This section seeks the pressure at which MnGaCo2 (Heusler) attains a lattice parameter a of 5.727 Å, to within 0.008 Å, using MACE-MPA-0 as implemented in MACE. Calculations are available only at 0, 4, 8 and 12 GPa, so the answer can be given only in terms of these settings.

The search begins at 0 GPa, where the calculation yields 5.743 Å. The value obtained so far is too high, and since pressure usually shortens the lattice parameters, the next run was placed at 4 GPa, which gave 5.701 Å. The search ends without a setting that meets the tolerance. The target of 5.727 Å lies between the results at the neighbouring settings 0 GPa and 4 GPa, yet neither comes close enough, the nearer being 0 GPa with 5.743 Å. A straight line between the two results would reach the target at about 1.5 GPa.